## Selecting one of the point defects in crystals that contain tantalum by its defect formation energy

Calculations with MACE-MPA-0 in MACE 0.3.16 were made one candidate at a time to find which of 14 point defects in crystals that contain tantalum had a defect formation energy of 1.3 eV, with a tolerance of 0.1 eV. Values of the outward shift of the neighbours, known for each candidate from earlier work, are given in the table below.

```
candidate  crystal structure                                             defect  mean outward shift of neighbours (Å)
TiTaAl6                 Cmmm                       Ti vacancy, cell of 31 atoms                                 -0.03
HfTaNb2N4               P3m1  Ta-on-Nb antisite (site 1 of 2), cell of 32 atoms                                 -0.03
Ta6CN2                 P-31m                        N vacancy, cell of 26 atoms                                  0.00
Hf2TaNbC4               P2/m                Ta-on-Nb antisite, cell of 32 atoms                                 -0.02
Ta2W2CN                 P2/m                        W vacancy, cell of 23 atoms                                  0.02
TaNb3Sb4                Pmm2                       Ta vacancy, cell of 31 atoms                                 -0.14
TaSiAs                P4/nmm                Si-on-Ta antisite, cell of 24 atoms                                  0.02
TiTaAl4                 Amm2                       Ta vacancy, cell of 35 atoms                                 -0.04
TaNbCN                   R3m                        N vacancy, cell of 27 atoms                                  0.01
HfTa2C3                P-3m1                Ta-on-Hf antisite, cell of 24 atoms                                 -0.03
LaScTa2O8                 Cm          O vacancy (site 1 of 8), cell of 23 atoms                                  0.00
Ta2NbN3                  P-6                       Nb vacancy, cell of 35 atoms                                 -0.01
TiTa2NbC4                R3m  Ti-on-Ta antisite (site 2 of 2), cell of 32 atoms                                 -0.02
TaNbCo4                F-43m                Nb-on-Ta antisite, cell of 24 atoms                                  0.00
```

The selection was guided by earlier results for point defects in crystals that contain tantalum, in which the defect formation energy was mostly higher where the outward shift of the neighbours was larger.

Starting with the W vacancy in Ta2W2CN, the calculation gave 2.3 eV. Since the result was too high, the search moved to the N vacancy in Ta6CN2, a crystal with a smaller outward shift of the neighbours of 0.00 Å. Its value was 3.2 eV. Contrary to the rule of thumb, the N vacancy in Ta6CN2 gave a value further from the target. The outward shift of the neighbours was thus not the only factor, and the search continued. As the value was above the target, the Ta vacancy in TiTaAl4 was calculated next, having a smaller outward shift of the neighbours, -0.04 Å. It gave 1.3 eV. This crystal was therefore the one sought, and the search ended after three runs.